The biaxial strain in the (001) plane at which the in-plane stress of Si3GeSn2 (Imm2) reaches -2.6 GPa, within 0.2 GPa, was determined by calculations with r2SCAN in VASP 6.6.1. The settings at which runs are possible are limited to -2, -1, +1 and +2 %.

At +1 %, the first run gave 1.2 GPa.

The run so far gave a value that is too high, and more stretching needs more tensile stress. This points towards -2 %, which was run next and gave -2.7 GPa.

This agrees with the target of -2.6 GPa within the tolerance. In total, two runs were made.

By interpolation between the runs, exactly -2.6 GPa would be reached at about -1.92 %.